**Crystals that contain cerium: looking for a given formation energy**

This search goes through 11 crystals that contain cerium to find one with a formation energy of -0.702 eV/atom within 0.090 eV/atom. Candidates are calculated one by one using PBEsol in GPAW. Here are the mean nearest-neighbour distances of the candidates, all from earlier calculations.

```
candidate           mean nearest-neighbour distance (Å)
Sr2CeWS6 (P4/mmm)                                2.6336
Ce2BiO2 (I4/mmm)                                 2.5450
Ce2AlRuO6 (P4/mmm)                               2.0341
BaSrCeSnO6 (Pmmm)                                2.2591
CeIr2P2 (P4/nmm)                                 2.5085
CeAl2Ir2 (I4/mmm)                                2.6034
CeCoO3 (R-3c)                                    2.0020
CeZr (R-3m)                                      3.2073
LaCeCd3Pb3 (P-4m2)                               3.2994
CeIr3B (Pm-3m)                                   2.2841
CeHfO4 (P4/mmm)                                  2.2343
```

The choice is guided by what earlier results show for crystals that contain cerium: where the mean nearest-neighbour distance is larger, the formation energy is mostly higher as well. For LaCeCd3Pb3, the first crystal we try, the result is -0.368 eV/atom. Too high. We pick CeZr, whose mean nearest-neighbour distance is smaller at 3.2073 Å, and obtain 0.142 eV/atom. The result for CeZr breaks the rule of thumb, a reminder that the mean nearest-neighbour distance is not the only factor. The search continues. To bring the result down, we choose CeAl2Ir2, whose mean nearest-neighbour distance of 2.6034 Å is smaller. Its result is -0.689 eV/atom. This is the crystal we were looking for, so the search stops here.